We had 13 crystals that contain tin and wanted one with an elastic constant C12 of 132.50 GPa, give or take 4.00 GPa. Each candidate took its own MACE-MPA-0 calculation in MACE, one after the other.

The table below gave the volume per atom for every candidate, taken from earlier calculations.

\begin{tabular}{lrr}
\hline
candidate & structure & volume per atom (Å³) \\
\hline
LiTlSnP2 & P-4m2 & 28.182 \\
Ni3SnBi & P-6m2 & 16.826 \\
MnPtSn & P4\_2/mmc & 20.551 \\
Ag2PtSn & F-43m & 18.280 \\
MnNi2Sn & Heusler & 13.955 \\
HfRu2Sn & Heusler & 16.438 \\
SnPb2Se3 & P-3m1 & 29.353 \\
Ag2Pd7Sn3 & P3m1 & 17.122 \\
MnCdSn2O6 & R3 & 12.992 \\
Na2InSn & P6\_3/mmc & 29.464 \\
Hf2SnPb3O9 & P3m1 & 14.540 \\
InAu6Sn & P-6m2 & 19.418 \\
NiSn2 & P-3m1 & 21.075 \\
\hline
\end{tabular}

We relied on a trend from earlier results for crystals that contain tin: a larger volume per atom mostly came with a lower elastic constant C12.

The first candidate was Hf2SnPb3O9, and its elastic constant C12 came out as 93.92 GPa. The value was too low. Next came MnCdSn2O6, a crystal with a smaller volume per atom (12.992 Å³), and it gave 129.74 GPa. MnCdSn2O6 came out at 129.74 GPa, which met the target of 132.50 GPa. It had taken two runs.